Search over share of Ga replaced by B for the wanted lattice parameter c of AlGaIn2Sb4 (Cm)

We want the share of Ga replaced by B at which the lattice parameter c of AlGaIn2Sb4 (Cm) comes to 7.537 Å, give or take 0.010 Å, and we are finding it with PBEsol in VASP 6.6.1. We can carry out the calculations at 0, 33.3, 66.7 and 100 %, and at no other settings.

First up is the run at 66.7 %, which gives 7.604 Å.
That is too high, and one run doesn't tell us which way to go, so we tried 0 % next. It gives 7.763 Å.
A straight line through the last two runs reaches the target at about 95 %. The nearest setting we can use is 100 %, which gives 7.536 Å.
This meets the target of 7.537 Å within the tolerance, and the search is finished.